Here the question is which of 12 films that contain indium has a surface energy of 1.10 J/m², within 0.03 J/m². To answer it, I calculate the surface energy with PBEsol in VASP 6.6.1, one crystal at a time. Earlier calculations give the mean nearest-neighbour distance of each candidate, listed in the table below.

```
candidate         crystal structure    film  mean nearest-neighbour distance (Å)
GaIn4As4P(010)                 Imm2   8.4 Å                                 2.55
AlInP2(010)                  Pmc2_1  20.8 Å                                 2.41
AlInAsP(100)                 Pmn2_1  10.2 Å                                 2.42
Ga3InSbAs3(010)                  Cm  10.4 Å                                 2.49
InAg2Sn(010)                 P2_1/m   9.8 Å                                 2.87
In2SbP(11-20)                  P3m1   6.6 Å                                 2.60
Al4InAs2P3(100)                Imm2   4.0 Å                                 2.34
AlGaIn2O6(11-20)                R-3  10.5 Å                                 1.93
YScIn2N4(11-20)                R-3m   6.7 Å                                 2.17
Sc3In2N5(110)                I4/mmm   6.8 Å                                 2.21
In2PN(11-20)                   P3m1   3.8 Å                                 2.16
InSe(001)                      Pnnm   6.2 Å                                 2.56
```

Earlier results for films that contain indium show that those with a larger mean nearest-neighbour distance mostly have a lower surface energy. I use this to guide my choice.

For YScIn2N4(11-20), the first crystal I calculate, the result is 1.96 J/m².

Since the value is too high, I choose a crystal with a larger mean nearest-neighbour distance, namely In2SbP(11-20) at 2.60 Å. Its result is 0.44 J/m².

A linear estimate based on the last two results points to a mean nearest-neighbour distance of about 2.41 Å. With 2.41 Å, AlInP2(010) is the closest candidate left. It gives 0.67 J/m².

To bring the value up, I go to a crystal with a smaller mean nearest-neighbour distance: Sc3In2N5(110) (2.21 Å). It gives 1.10 J/m².

This is the crystal I was looking for, so the search ends here.